Calculations with SevenNet-0 in SevenNet 0.13.0 were run one candidate at a time to find which of 8 crystals of space group Fm-3m that contain oxygen gives a bulk modulus of 48 GPa within 4 GPa. The table below records the mean nearest-neighbour distance of each candidate, as obtained in earlier calculations.

```
candidate,mean nearest-neighbour distance (Å)
Ca6SnPbO2,2.6314
Ba2TiRuO6,2.1803
NaLaTi2O6,2.1127
Ca6ZrO8,2.2835
Sr2CuTeO6,2.1392
Sr2HfPbO6,2.2505
Ba2NaRuO6,2.1570
TiRuPb2O6,2.1493
```

Previous results for crystals of space group Fm-3m that contain oxygen had shown that a larger mean nearest-neighbour distance was mostly accompanied by a lower bulk modulus, and the next pick was based on this.

1. The first candidate was NaLaTi2O6, with a bulk modulus of 176 GPa.
2. Since the value exceeded the target, Ca6SnPbO2 was chosen for its larger mean nearest-neighbour distance of 2.6314 Å. The result was 49 GPa.

This crystal satisfied the criterion, and the search was closed.